The question was which of 12 crystals that contain aluminium has a longitudinal speed of sound of 5.1 km/s, to within 0.1 km/s. I calculated the longitudinal speed of sound for one candidate at a time with PBE+D3(BJ) in VASP. The table below gives the mean nearest-neighbour distance for each candidate, taken from earlier calculations.

| candidate | mean nearest-neighbour distance (Å) |
|---|---|
| Al2SbAs (P3m1) | 2.5159 |
| Al4As3P (Cm) | 2.4086 |
| Al2BiAs (P-4m2) | 2.5590 |
| Al2SbAs (P-4m2) | 2.5291 |
| AlB2PN2 (Cm) | 1.5909 |
| Al3As2P (I-4m2) | 2.4127 |
| Al4Sb3As (P-43m) | 2.5618 |
| YAlO3 (P3m1) | 1.9634 |
| Al3GaSb4 (P-43m) | 2.6627 |
| AlP (zinc blende) | 2.3600 |
| Al3SbAs2 (I-4m2) | 2.5033 |
| AlGa3Sb4 (P-43m) | 2.6566 |

Earlier results for crystals that contain aluminium show that those with a larger mean nearest-neighbour distance mostly have a lower longitudinal speed of sound, and I used that to guide the choice. I started with Al4As3P, which came out at 6.2 km/s. That is too high, so the next candidate had a larger mean nearest-neighbour distance: AlGa3Sb4, at 2.6566 Å. It gave 4.2 km/s. Fitting a straight line to the last two results gives a mean nearest-neighbour distance of 2.5450 Å or so for the target. Among the rest, Al2BiAs is closest at 2.5590 Å, and its value came to 4.3 km/s. Being below the target, this pointed towards a smaller mean nearest-neighbour distance, so I took Al3As2P next, with a mean nearest-neighbour distance of 2.4127 Å, and got 6.4 km/s. A straight line through the last two results puts the target at a mean nearest-neighbour distance of about 2.5033 Å. Of those left, Al3SbAs2 comes nearest with 2.5033 Å, and it gave 5.4 km/s. A linear estimate from the last two points suggests a mean nearest-neighbour distance of roughly 2.5305 Å. The closest remaining candidate is Al2SbAs (P-4m2) at 2.5291 Å, which gave 5.2 km/s. So this is the crystal in question, and the search ended after six runs.